Among 13 crystals of space group Pm, we look for one with a longitudinal speed of sound of 5.291 km/s ± 0.200 km/s. Candidates are calculated one by one with SevenNet-l3i5 in SevenNet. Known beforehand is the mean atomic mass of every candidate:

```
candidate    mean atomic mass (u)
BaCaHf2O6                   63.04
Al2Ga3InP6                  46.98
TiTaNb2O8                   45.22
Si3GeSn2N8                  36.17
Si8Ge3C5                    31.41
Al4CoNiPt2                  76.96
TiTaNbC3                    59.63
SrCaHf2O4F4                 52.06
Ni3IrSi4                    60.08
HfSi5N8                     30.78
Si2Ge11Sn3                  75.70
Mg3CdHg2Te6                112.68
Mg3CdCu2Te6                 89.83
```

In earlier results for crystals of space group Pm, mean atomic masses and longitudinal speeds of sound mostly move in opposite directions. A higher mean atomic mass thus suggests a lower longitudinal speed of sound. Starting with TiTaNb2O8, the calculation gives 6.726 km/s. Since the value is too high, the next candidate has a higher mean atomic mass: BaCaHf2O6, with 63.04 u. Result: 5.173 km/s. That is the crystal we were looking for, found after two runs.